**Screening crystals that contain nitrogen by minimum direct gap**

Calculations with PBE+SOC in SIESTA are used to find which of 8 crystals that contain nitrogen has a minimum direct gap of 5.05 eV, within 0.09 eV. They are made for one candidate at a time. Before these calculations were made, the structures were relaxed with PBE, a different method. The following table lists the known mean atomic mass of every candidate.

```
candidate      mean atomic mass (u)
ScAlN2 (P3m1)                 24.99
YGaN2 (P3m1)                  46.66
ScGaN2 (P3m1)                 35.67
YScGa4N6 (Cm)                 41.40
InAlN2 (P3m1)                 42.45
GaAlN2 (P3m1)                 31.18
GaSbN2 (P3m1)                 54.87
AlBN2 (P3m1)                  16.45
```

Earlier results for crystals that contain nitrogen show that those with a higher mean atomic mass mostly have a smaller minimum direct gap. This guides the choice of the next candidate.

1. The search starts with InAlN2. Its minimum direct gap is 0.98 eV.
2. Since the value is too low, the next candidate is AlBN2, with a lower mean atomic mass of 16.45 u. Its result is 5.04 eV.

This crystal is therefore the one we were looking for.